**Searching crystals that contain hafnium for a target maximum zone-centre phonon frequency without LO shift**

Among 15 crystals that contain hafnium, we look for one with a maximum zone-centre phonon frequency without LO shift of 670.07 cm⁻¹ within 20.00 cm⁻¹. PET-MAD-S 1.6 calculations in UPET handle one candidate after the other.

The table below shows the bulk modulus of each candidate, as found in earlier calculations.

| candidate | structure | bulk modulus (GPa) |
|---|---|---|
| Ba3Hf2Te7 | I4/mmm | 41.7 |
| Mg4HfN4 | P-43m | 132.0 |
| HfTi2C3 | C2/m | 225.9 |
| BaHfNCl | R3m | 63.4 |
| Zr2HfN3 | P-3m1 | 211.7 |
| Hf5CN4 | C2/m | 224.1 |
| Hf3W3Sb2 | R32 | 172.2 |
| HfTiB2 | Pmc2_1 | 161.8 |
| HfTa3C4 | Pmmm | 249.0 |
| HfWO4 | P4/mmm | 274.4 |
| HfGe5N8 | R-3m | 226.9 |
| Zr2Hf3N5 | R-3m | 219.0 |
| HfTiC2 | P4/mmm | 222.0 |
| Hf3PtS8 | R-3m | 46.4 |
| Zr4Hf3N7 | Immm | 214.4 |

In earlier results, crystals that contain hafnium whose bulk modulus is higher mostly show a maximum zone-centre phonon frequency without LO shift that is higher. The choice of candidates relies on this.

Hf3W3Sb2 comes first and gives a maximum zone-centre phonon frequency without LO shift of 209.06 cm⁻¹. Too low, so we choose HfWO4, whose bulk modulus is higher at 274.4 GPa. Its result is 680.27 cm⁻¹. The result falls within the tolerance of the target, so this crystal is the one sought, found after two runs.